Ionisation energy of films with (010) faces: locating a target value

Problem: which of 10 films with (010) faces has an ionisation energy of 4.78 eV, within 0.10 eV? The ionisation energy is calculated with revTPSS in VASP 6.6.1, one candidate at a time. The geometries come from an earlier relaxation with PBEsol. Previous calculations provide the band gap of all candidates. They are collected in the following table.

```
candidate,crystal structure,film,band gap (eV)
Ga3In2SbAs4(010),Cm,4.2 Å,1.51
SnSiO4(010),Cmmm,16.1 Å,1.63
YTaO4(010),P2_1/c,4.9 Å,4.54
Y2Sc2InN5(010),Immm,4.7 Å,1.10
GaHO2(010),Pnma,6.0 Å,3.16
Pb5SeS4(010),Immm,11.9 Å,1.16
Ge5Te2Se2S(010),Cm,8.0 Å,0.53
HfSiO4(010),Cmmm,13.0 Å,1.60
In3Sb2P(010),Imm2,6.7 Å,0.27
AlIn2N3(010),Imm2,5.1 Å,0.31
```

For films with (010) faces, earlier results indicate that the ionisation energy is mostly higher where the band gap is larger. The choice of candidates follows this trend.

The first candidate is YTaO4(010). Its ionisation energy comes out at 7.63 eV. Too high. Next is a crystal with a smaller band gap, namely SnSiO4(010) (1.63 eV), which gives 7.13 eV. Since the value exceeds the target, we move to a smaller band gap and take In3Sb2P(010), whose band gap is 0.27 eV. The result is 4.79 eV. This is the crystal that was looked for. The search took three runs.